Using PBE in VASP, we look for the pressure at which TaBrN (Cmmm) has a lattice parameter c of 3.16 Å, give or take 0.01 Å. We can only run the calculation at 0, 4, 8 and 16 GPa.

At 0 GPa, the first run gives 3.18 Å.
With the value too high at this point, the physics helps: pressure usually shortens the lattice parameters. Following that, the next setting is 8 GPa, which gave 3.14 Å.
From a straight line through the two latest points, the target should lie near 4.0 GPa. At 4 GPa, the nearest available setting, we get 3.16 Å.
With that, the result is within the tolerance and the search is done.